## Crystals that contain sodium: looking for a suitable density

Among 10 crystals that contain sodium, the aim was to find one whose density is 4.14 g/cm³, give or take 0.08 g/cm³. Each candidate was calculated in turn with PBE+D3(BJ), using CP2K 2026.2. The mean atomic mass of each candidate, which was already available, is shown in the table that follows.

```json
[
  {"candidate": "NaMgHCl2", "structure": "P2/m", "mean atomic mass (u)": 24},
  {"candidate": "Na2LiN3O6", "structure": "Imm2", "mean atomic mass (u)": 16},
  {"candidate": "NaHgAs", "structure": "P4/nmm", "mean atomic mass (u)": 100},
  {"candidate": "CsK2Na", "structure": "P4/mmm", "mean atomic mass (u)": 59},
  {"candidate": "NaNO2", "structure": "Imm2", "mean atomic mass (u)": 17},
  {"candidate": "NaBCl4", "structure": "Cmcm", "mean atomic mass (u)": 29},
  {"candidate": "NaSb", "structure": "rock salt", "mean atomic mass (u)": 72},
  {"candidate": "KNa2CuO2", "structure": "I4mm", "mean atomic mass (u)": 30},
  {"candidate": "Na2BrCl", "structure": "P4/mmm", "mean atomic mass (u)": 40},
  {"candidate": "Na3LiCl4", "structure": "Pm-3m", "mean atomic mass (u)": 27}
]
```

Among crystals that contain sodium, a higher mean atomic mass usually goes with a higher density, at least in earlier results. That steered which candidates I picked.

For KNa2CuO2, the first candidate, the density came out as 2.97 g/cm³. Since the result is below the target, I picked Na2BrCl, whose mean atomic mass is higher, at 40 u. It came out at 2.77 g/cm³. The value for Na2BrCl moved away from the target rather than towards it, a sign that the mean atomic mass alone doesn't decide things. With the result too low, I turned to CsK2Na, which has a higher mean atomic mass (59 u), and obtained 1.41 g/cm³. The result for CsK2Na moved away from the target, against the rule of thumb, so the mean atomic mass is clearly not all that counts. Being below the target, this pointed towards a higher mean atomic mass, so I took NaHgAs next, with a mean atomic mass of 100 u, and got 7.11 g/cm³. A straight line through the last two results puts the target at a mean atomic mass of about 79 u. Of those left, NaSb comes nearest with 72 u, and it gave 4.14 g/cm³. This crystal fits the target, so no further candidates needed checking.